## Mean nearest-neighbour distance of crystals that contain indium: selection of a candidate

The aim is to find which of 10 crystals that contain indium has a mean nearest-neighbour distance of 2.23 Å, within 0.01 Å. The mean nearest-neighbour distance is calculated for one candidate at a time with optB86b-vdW in VASP.

For all candidates the mean atomic mass is known in advance. The values are:

<table>
<tr><th>candidate</th><th>mean atomic mass (u)</th></tr>
<tr><td>InCu2 (P6_3/mmc)</td><td>81</td></tr>
<tr><td>AlIn3 (P4/mmm)</td><td>93</td></tr>
<tr><td>GaInSbAs (R3m)</td><td>95</td></tr>
<tr><td>InAg2 (P6_3/mmc)</td><td>110</td></tr>
<tr><td>InAu2 (P6_3/mmc)</td><td>170</td></tr>
<tr><td>InAs (zinc blende)</td><td>95</td></tr>
<tr><td>AlInAs2 (R3m)</td><td>73</td></tr>
<tr><td>AlInSbP (P3m1)</td><td>74</td></tr>
<tr><td>LiIn2Pt (Heusler)</td><td>108</td></tr>
<tr><td>InC (P6_3/mmc)</td><td>63</td></tr>
</table>

The choice was guided by earlier results for crystals that contain indium, in which a higher mean atomic mass mostly comes with a larger mean nearest-neighbour distance.

1. Starting with InAu2, the calculated mean nearest-neighbour distance is 2.81 Å.
2. Since the value is too high, the next candidate should have a lower mean atomic mass. GaInSbAs (95 u) is chosen and gives 2.63 Å.
3. Because the result is too high, AlInAs2 is calculated next, as its mean atomic mass of 73 u is lower. It gives 2.51 Å.
4. The value is above the target, and InC, with a lower mean atomic mass of 63 u, is tried next. It gives 2.23 Å.

With this result the search is complete: this crystal is the one required.